Locating a wanted effective electron mass among crystals of space group R3m that contain phosphorus

For 15 crystals of space group R3m that contain phosphorus I look for an effective electron mass of 0.097 mₑ, allowing 0.010 mₑ. The effective electron mass is calculated in VASP with r2SCAN, one candidate after another. The structures used here had been relaxed beforehand with PBEsol, not with the method of the calculations themselves.

For each candidate, the table gives its minimum direct gap from earlier calculations.

```
candidate    minimum direct gap (eV)
Cd2PI                           0.46
Al4AsP3                         2.60
Al3InAs2P2                      2.28
AlGa6As4P3                      1.35
Ga3In2P5                        1.23
GaIn3P4                         0.94
AlGa4As3P2                      1.37
Ga5As4P                         1.15
AlGa4P5                         2.20
AlIn6As3P4                      0.70
Al2AsP                          2.61
Al4As3P                         2.58
Al3In4As4P3                     0.98
Al5AsP4                         2.68
Ga4InAsP4                       1.27
```

Among crystals of space group R3m that contain phosphorus, a larger minimum direct gap has mostly gone with a larger effective electron mass in earlier results. I let this guide which candidate to try. A first calculation, for Al3InAs2P2, gives an effective electron mass of 0.337 mₑ. That is too high, so I turn to a crystal with a smaller minimum direct gap: AlIn6As3P4, whose minimum direct gap is 0.70 eV. It gives 0.064 mₑ. The linear estimate through the last two points is a minimum direct gap of 0.89 eV. The nearest candidate still open is GaIn3P4, with 0.94 eV. The result is 0.106 mₑ. With this result the crystal matches the target, and I stop.